Target band gap for SiO2 (P6_322): search over pressure

The aim is to find the pressure at which the band gap of SiO2 (P6_322) reaches 5.556 eV, within 0.010 eV. This is determined by calculations with BLYP in Quantum ESPRESSO 7.5. Runs can be performed at 0, 2, 4, 6 and 8 GPa, and at no other setting.

Starting at 0 GPa, the calculation returns 5.396 eV.

The first run used the extreme setting at one end of the available range, and its value was already too low. Only settings on one side of it could therefore raise the value, and the next run used 4 GPa, which gave 5.554 eV.

The deviation from the target is within the tolerance. The search therefore ends.